**Finding a target band gap among crystals with the zinc-blende structure**

The search covers 8 crystals with the zinc-blende structure. Target: a band gap of 2.524 eV, within 0.200 eV. Each run is one HSE03 calculation in VASP 6.6.1 for one candidate. The crystal structures were relaxed beforehand with PBE.

Known in advance: the mean atomic mass of each candidate. Here it is:

```
candidate  mean atomic mass (u)
AgCl                       71.7
SiGe                       50.4
GaN                        41.9
BiSb                      165.4
AlN                        20.5
InN                        64.4
CdTe                      120.0
BN                         12.4
```

Earlier results for crystals with the zinc-blende structure give a useful rule. A higher mean atomic mass mostly comes with a smaller band gap. So the mean atomic mass guides the choice. We calculate AlN first. It gives 4.308 eV. Since the result is too high, we choose a crystal with a higher mean atomic mass. This is InN, at 64.4 u. Its result is 0.234 eV. From a straight line through the two most recent points, a mean atomic mass of about 39.7 u is expected to meet the target. Among those left, GaN (41.9 u) is nearest, and its result is 2.568 eV. This is the crystal we wanted. It took three runs.